Calculations with PBE+D3(BJ) in VASP 6.6.1 are used to find at which biaxial strain in the (001) plane the volume per atom of AlGaIn4Se3S3 (Cm) equals 23.51 Å³, within 0.01 Å³. Calculations are available only at -2, -1, 0, +1 and +2 %.

The first run, at 0 %, gives 23.65 Å³. As the value exceeds the target and the direction is not yet known, the next run is at +2 %. It gives 23.51 Å³. Since the value is now within the tolerance, no further runs are needed. The search took two runs in all.